# Finding the right pressure for a chosen lattice parameter c in Al12CuIr3 (Pmm2)

We look for the pressure that gives Al12CuIr3 (Pmm2) a lattice parameter c of 7.1728 Å, within 0.0050 Å. Each run is a PBE calculation in VASP. Runs were possible at a fixed set of settings only. These were 0, 2.5, 5 and 10 GPa.

We start at 0 GPa. The result is 7.2052 Å.

The search tries 5 GPa next and gets 7.1475 Å. The reason for this choice is simple. The value was too high, and pressure usually shortens the lattice parameters.

A linear estimate puts the target at roughly 2.8 GPa. We try 2.5 GPa, the nearest setting, and get 7.1751 Å.

That meets the target of 7.1728 Å, so the search is over.